A target bulk modulus among crystals of space group Pa-3

The question is which of 8 crystals of space group Pa-3 has a bulk modulus of 96.66 GPa, to within 9.00 GPa. Candidates are calculated one after the other with PBEsol in the unnamed plane-wave code. The starting point is the formation energy of each candidate, taken from earlier calculations. The table lists them.

| candidate | formation energy (eV/atom) |
|---|---|
| PdSe2 | -0.30 |
| NiAs2 | -0.29 |
| IrO2 | -0.81 |
| TiO2 | -2.91 |
| AlAs | -0.32 |
| RuO2 | -1.07 |
| PdTe2 | -0.33 |
| PtAs2 | -0.55 |

In crystals of space group Pa-3, the bulk modulus and the formation energy have mostly varied in opposite directions in earlier results. The search relies on this tendency when choosing candidates.

First, AlAs is examined. Its bulk modulus is 71.59 GPa. The value falls short of the target, so the search moves to a lower formation energy. The next candidate, PtAs2, has -0.55 eV/atom. It yields 155.30 GPa. A straight line through the last two results puts the target at a formation energy of about -0.39 eV/atom. Of the remaining candidates, PdTe2 comes nearest, with -0.33 eV/atom. It gives 90.79 GPa. This is the crystal that was looked for. No further candidate needs to be examined.